The task: find, among 13 crystals that contain tantalum, one with a density of states near the Fermi level of 0.841 states/eV per atom, to within 0.040 states/eV per atom. Each candidate is calculated separately with PBE in VASP.

Earlier calculations give the volume per atom of each candidate:

| candidate | volume per atom (Å³) |
|---|---|
| TaW3 (Ama2) | 16.9 |
| Ta6AlSi (Pm-3) | 17.2 |
| TiTaO4 (R-3m) | 10.1 |
| HfTaO4 (Cmmm) | 12.4 |
| TaVC (P3m1) | 12.5 |
| HfTa2C3 (P-3m1) | 11.6 |
| HfTa3Si3Ge (Pm) | 16.2 |
| TaNb4CN4 (P-6m2) | 11.0 |
| HfTi2TaN4 (I-4m2) | 10.5 |
| TaSi2 (I4/mmm) | 14.8 |
| Hf2Ta (cubic Laves) | 21.0 |
| TiTaCu2 (Pmm2) | 15.0 |
| TaSi (I4_1md) | 17.1 |

For crystals that contain tantalum, a larger volume per atom mostly means a higher density of states near the Fermi level. We use this to choose the next candidate. The search begins with HfTaO4, which gives 0.438 states/eV per atom. Since the result is too low, we choose a crystal with a larger volume per atom. This is TiTaCu2, at 15.0 Å³. Its result is 0.706 states/eV per atom. From a straight line through the two most recent points, a volume per atom of about 16.3 Å³ is expected to meet the target. Among those left, HfTa3Si3Ge (16.2 Å³) is nearest, and its result is 0.541 states/eV per atom. HfTa3Si3Ge breaks the rule of thumb. Its result moved away from the target. Clearly volume per atom is not the only factor. We go on. Since the result is too low, we choose a crystal with a larger volume per atom. This is Ta6AlSi, at 17.2 Å³. Its result is 1.271 states/eV per atom. A straight line through the last two results reaches the target at a volume per atom near 16.6 Å³. The closest candidate still left is TaW3 (16.9 Å³), which gives 0.647 states/eV per atom. Below the target. Next candidate: TaSi, with a larger volume per atom of 17.1 Å³. Result: 0.827 states/eV per atom. That matches the target. The search stops here.